Task: find the biaxial strain in the (0001) plane at which TiWSiC (R3m) has a density of states near the Fermi level of 0.73 states/eV per atom, give or take 0.01 states/eV per atom. Each run uses MGGAC in VASP. The calculations used structures already relaxed with a different method, r2SCAN. The available settings are -2.4, -1.2, 0, +1.2 and +2.4 %. No others can be run.

To begin, we take −2.4 %. This yields 0.76 states/eV per atom. Starting at an extreme setting gave a value that was too high. Only one direction is now open. The next run uses 0 % and returns 0.68 states/eV per atom. From the last two runs, a linear estimate gives roughly −1.5 %. The closest setting we can use is −1.2 %. There the value is 0.73 states/eV per atom. The target is met, so the search finishes.